Searching sheets that contain sulfur for a chosen ionisation energy

One by one, 9 sheets that contain sulfur are calculated with vdW-DF-cx in SIESTA, with the goal of finding an ionisation energy of 5.463 eV within 0.040 eV.

Earlier calculations give the mean nearest-neighbour distance of each candidate, as listed in the following table.

| candidate | form | mean nearest-neighbour distance (Å) |
|---|---|---|
| HfSnS4 | 2 layers | 2.56 |
| ZrHf2S6 | single layer | 2.54 |
| ZrSn2S6 | single layer | 2.58 |
| MoS2 | turned 180°, S over Mo | 2.41 |
| HfS2 | 2 layers | 2.54 |
| Sc2Ge2S5 | 2 layers | 2.60 |
| PtSnS4 | 2 layers | 2.44 |
| Ge2SeS | 2 layers | 2.51 |
| WMoS4 | single layer | 2.41 |

Earlier results give a useful pointer here: among sheets that contain sulfur, those with a larger mean nearest-neighbour distance tend, in most cases, to have a higher ionisation energy as well. Starting with HfSnS4, we obtain an ionisation energy of 6.447 eV. Being above the target, this result leads us to PtSnS4, which has a smaller mean nearest-neighbour distance of 2.44 Å. The calculation returns 6.135 eV. Since the value is too high, we move to a crystal with a smaller mean nearest-neighbour distance, namely MoS2 at 2.41 Å. Its result is 5.452 eV. The search thus ends with this crystal, which matches the target of 5.463 eV within the tolerance. In total it took three runs.